The question was at which thickness of a film with (11-20) faces the surface energy of Au2PtIr (P-6m2) reached 2.017 J/m², within 0.009 J/m². I answered it with calculations using LDA in VASP 6.6.1. I was limited to runs at 4.1, 5.5, 6.9 and 8.3 Å, so no intermediate settings were tried.

The starting point was 5.5 Å, and the run there gave 1.856 J/m². The result fell short of the target, and I did not yet know which way to go, so I ran 8.3 Å next to find out. It gave 1.845 J/m².

Wrong direction. The next run, at 4.1 Å on the other side, gave 2.016 J/m². With that run inside the tolerance, the search was complete after three runs.